## Which of the crystals that contain scandium reaches a target effective electron mass

Which of 11 crystals that contain scandium has an effective electron mass of 0.45 mₑ, within 0.03 mₑ? The effective electron mass is calculated for one candidate at a time, with PBE in FLEUR MaX-R8.1. For each candidate, the band gap is already available from earlier calculations.

| candidate | structure | band gap (eV) |
|---|---|---|
| Sc3GaN4 | R-3m | 0.55 |
| YScO3 | P3m1 | 3.59 |
| Sc3Al2InN6 | P4mm | 0.45 |
| Y4Sc2GaInN8 | Pm | 0.76 |
| YSc2AlN4 | P2/m | 0.32 |
| LuScO3 | R32 | 4.31 |
| YScGaN3 | P3m1 | 0.86 |
| Sc6Ga2InN9 | P-31m | 0.94 |
| ScAlBi2O6 | P4/mmm | 0.82 |
| ScAlGa2N4 | P3m1 | 2.36 |
| YScN2 | P3m1 | 1.36 |

Among crystals that contain scandium, a larger band gap mostly goes with a larger effective electron mass, according to earlier results. The search uses this to choose the next candidate. The first candidate is YSc2AlN4, and its effective electron mass comes out as 0.22 mₑ. This is too low, so a crystal with a larger band gap is tried next: Y4Sc2GaInN8, whose band gap is 0.76 eV. It gives 0.34 mₑ. A linear estimate based on the last two results points to a band gap of about 1.16 eV, and YScN2, the nearest remaining candidate at 1.36 eV, yields 0.72 mₑ. A linear estimate from the last two results places the target near a band gap of 0.93 eV. The closest remaining candidate is Sc6Ga2InN9 (0.94 eV), which yields 0.46 mₑ. This crystal meets the target within the tolerance, which ends the search after four runs.